Among 14 crystals that contain nickel, I looked for one with a transverse speed of sound of 2.362 km/s, within 0.030 km/s, calculating one at a time with EAM in LAMMPS 22 Jul 2025. The table below collects the mean nearest-neighbour distance of the candidates from earlier calculations.

\begin{tabular}{lrr}
\hline
candidate & structure & mean nearest-neighbour distance (Å) \\
\hline
Fe6CoNi2Pd2Pt & Cm & 2.539 \\
NiCu7Ag2Pt2 & Pmmm & 2.579 \\
Fe3Co2Ni & P-3m1 & 2.454 \\
Fe8Ni3Pt & P-3m1 & 2.525 \\
Fe2NiPt & R3m & 2.528 \\
Fe3CoNi5Pt3 & Pmm2 & 2.539 \\
FeCo2Ni & I-4m2 & 2.508 \\
Co2Ni3Pd & P3m1 & 2.503 \\
FeNi2 & P-6m2 & 2.500 \\
Fe2NiCu2 & Immm & 2.513 \\
NiAg2 & Immm & 2.758 \\
Fe4Ni3 & R-3m & 2.516 \\
Fe2CoNi2Pt3 & Cmmm & 2.545 \\
Fe2NiPd & Pmm2 & 2.559 \\
\hline
\end{tabular}

To choose, I relied on what earlier results show for crystals that contain nickel: where the mean nearest-neighbour distance is larger, the transverse speed of sound is mostly lower.

1. First up was Fe6CoNi2Pd2Pt, with a result of 2.123 km/s.
2. Since the result was too low, I moved to a crystal with a smaller mean nearest-neighbour distance, FeNi2 (2.500 Å), and got 2.521 km/s.
3. A straight line through the last two results puts the target at a mean nearest-neighbour distance of about 2.516 Å. Of the candidates left, Fe4Ni3 comes nearest (2.516 Å), and it gave 2.353 km/s.

That matches the target of 2.362 km/s, so the search among the crystals ended here after three runs.